The runs below search 8 single layers that contain sulfur for one whose electron affinity is 5.655 eV, allowing 0.060 eV either way. Each run covers one candidate and uses PBE in Quantum ESPRESSO.

The following table collects the band gap of the candidates, as found in earlier calculations.

```
candidate,band gap (eV)
SnPS3,1.579
HfSn2S6,1.038
In8TeSe4S3,1.483
NbCoS4,0.000
Al2SeS,2.029
Bi4TeS5,1.036
Zr2HfS6,1.212
GeSnSe2S2,0.441
```

Among single layers that contain sulfur, earlier results suggest that the electron affinity mostly falls as the band gap rises. The search uses this to choose the next candidate. The search starts with In8TeSe4S3, whose electron affinity turns out to be 4.462 eV. To bring the result up, the search picks a crystal with a smaller band gap: GeSnSe2S2 (0.441 eV). It gives 5.674 eV. It matches the target of 5.655 eV, so the search ends here.